This search covers 14 crystals that contain aluminium. The goal is a formation energy of −0.45 eV/atom within 0.10 eV/atom, and we calculate candidates one at a time using LDA in VASP 6.6.1. For each candidate, the mean nearest-neighbour distance from earlier calculations is as follows.

```
candidate    structure  mean nearest-neighbour distance (Å)
Al3As2P           P3m1                               2.4017
AlBPN              R3m                               1.7549
YAlO3             P3m1                               1.9591
Al3Hg5              C2                               2.7339
Ti2Al10W3Mo       P4mm                               2.6831
AlCu2Ag          F-43m                               2.5705
AlIn2Bi2P        I-4m2                               2.6569
Al3Sb3As5P        P3m1                               2.5116
AlGa3P4             Cm                               2.3377
LaLuScAlO6          R3                               1.9887
Zn2AlAgO4        I-42m                               1.8746
Al2AgAu           Cmmm                               2.6245
AlBAsN             R3m                               1.7797
AlGaO3             R3c                               1.8706
```

To pick the next candidate, it helps that in earlier results for crystals that contain aluminium, those with a larger mean nearest-neighbour distance mostly had a higher formation energy. To start, we calculate Al2AgAu and get −0.09 eV/atom. The result is too high, so the next mean nearest-neighbour distance should be smaller. Al3Sb3As5P has 2.5116 Å. It gives −0.04 eV/atom. The step to Al3Sb3As5P went against expectations and away from the target. The mean nearest-neighbour distance alone does not decide the outcome, and we continue from here. Being too high, this points towards a smaller mean nearest-neighbour distance. The candidate Al3As2P, with a mean nearest-neighbour distance of 2.4017 Å, gives −0.51 eV/atom. With that, the crystal we were after is found, after three runs.